To find a volume per atom of 24.036 Å³, within 0.400 Å³, among 12 crystals that contain arsenic, I ran PBE+D3(BJ) calculations in CP2K 2026.2 for one candidate after another.

For guidance, the table gives the known mean atomic mass of every candidate.

```
candidate   structure  mean atomic mass (u)
GaIn2Sb2As       P3m1                   103
Ga2AsN            R3m                    57
AlGaIn2As4        R3m                    78
SnAs        rock salt                    97
Ga3As2N         I-4m2                    62
NaMgAs         P4/nmm                    41
Al2SbAs           R3m                    63
NaHgAs         P4/nmm                   100
Ga2In5As6N        R3m                    84
In5SbAs3P          Cm                    95
Al3InAs2P2         Pm                    51
Al4AsP3         P-43m                    34
```

For crystals that contain arsenic, previous results indicate that the mean atomic mass and the volume per atom tend to rise together: where the mean atomic mass is higher, the volume per atom is mostly larger as well. This informs the order of candidates. Starting with Al4AsP3, the result is 20.886 Å³. Too low, so Ga2AsN was next, as its mean atomic mass of 57 u is higher. The result was 17.029 Å³. The rule of thumb failed for Ga2AsN, whose result lies further from the target. Clearly the mean atomic mass is not the only influence. Since the result is below the target, I chose a crystal with a higher mean atomic mass, namely SnAs (97 u), which gave 23.863 Å³. With this result, the crystal sought has been found, after three runs.